Which of these 10 crystals that contain bromine has a bulk modulus of 23.73 GPa, give or take 0.80 GPa? We go through them one by one, computing the bulk modulus with PET-OMAD-S in UPET. Each candidate's volume per atom is already known from earlier calculations, and the table below lists them:

```
candidate          structure  volume per atom (Å³)
K4BrCl3                Pm-3m                 31.69
RbHgBr3     cubic perovskite                 33.45
K4HBr3                 Pm-3m                 33.43
Sr2LiCBr              P4/mmm                 23.95
CsBr               CsCl type                 38.06
Li4BrCl3               Pm-3m                 17.23
CsGeBr3                  R3m                 33.53
KHgBr3      cubic perovskite                 33.19
SrCa3Br2N2                Pm                 20.81
Rb4I3Br                Pm-3m                 46.58
```

For crystals that contain bromine, earlier results show that the volume per atom and the bulk modulus mostly move in opposite directions, with a larger volume per atom going along with a lower bulk modulus, and that guides the search. The first calculation is for Li4BrCl3, and the result is 34.03 GPa. We're above the target, so we pick Sr2LiCBr, whose volume per atom of 23.95 Å³ is larger. That gives 30.89 GPa. Following a straight line through the last two results lands at a volume per atom near 39.27 Å³. CsBr, at 38.06 Å³, is the nearest remaining match, and it gives 15.41 GPa. A straight line through the last two results puts the target at a volume per atom of about 30.48 Å³. Among the candidates left, K4BrCl3 comes nearest with 31.69 Å³, and it gives 17.30 GPa. If you put the results up on the board next to the rule that guided the search, they say the volume per atom of the crystal we are looking for ought to lie between 23.95 Å³ and 31.69 Å³. When we check the candidates we have not tried yet, though, none of them lands in that range. The nearest result was 17.30 GPa, which came from K4BrCl3.